This section looks at the band gap of K2BrCl (P4/mmm). We look for the biaxial strain in the (001) plane where it equals 5.25 eV, within 0.01 eV. All runs use r2SCAN+rVV10 in the unnamed code. Only the following settings are possible for the runs: -1, 0, +1 and +2 %.

We begin with a run at 0 %. It gives 5.35 eV.

The result is too high. One run is not enough to show the direction. So we also run at +1 %, which gives 5.30 eV.

Fitting a straight line to the last two runs, we expect the target at about +2.0 %. We run at +2 %, as close as we can get. The result is 5.25 eV.

This result is within the tolerance. The search took three runs in total.

Here are all the runs, from first to last.

| strain (%) | band gap (eV) |
|---|---|
| 0 | 5.35 |
| 1 | 5.30 |
| 2 | 5.25 |